We search 8 crystals of space group Pm-3m for one with a Debye temperature of 321 K within 6 K, calculating the Debye temperature with PBEsol in VASP 6.6.1 for one candidate at a time. For each candidate, the volume per atom is known from earlier calculations and appears in the table below.

```
candidate,volume per atom (Å³)
Zn4TeSe3,19.50
Cs3KI4,53.38
Cu3AgBr4,19.61
Ca4SeS3,23.17
Sr4SeS3,27.50
Ba4SeS3,32.61
K4ICl3,34.34
CsLi3F4,16.57
```

Among crystals of space group Pm-3m, a larger volume per atom mostly goes with a lower Debye temperature in earlier results. We use this trend to choose the next candidate.

The first candidate, Ca4SeS3, gives 420 K.

Since the result is too high, the next candidate has a larger volume per atom. For K4ICl3 (34.34 Å³), we obtain 193 K.

The straight line through the last two results meets the target at a volume per atom of about 28.04 Å³, so Sr4SeS3, with 27.50 Å³, comes next. It gives 316 K.

This crystal therefore matches the target of 321 K, and the search stops after three runs.